We calculate the mean nearest-neighbour distance of CdCuS2 (P-4m2) with RPBE in VASP 6.6.1 at several values of the pressure, and stop when it reaches 2.3808 Å within 0.0050 Å. At present the workflow accepts just the settings 0, 2, 4 and 6 GPa.

We start at 2 GPa and get 2.3657 Å.

The result so far is too low. Since pressure usually brings the atoms closer together, the search moves to 0 GPa, which gives 2.3926 Å.

The results for the neighbouring settings 0 GPa and 2 GPa straddle 2.3808 Å, and neither is close enough. The search settles on 0 GPa, the closer of the two, with 2.3926 Å. A linear fit between them reaches the target at about 0.9 GPa.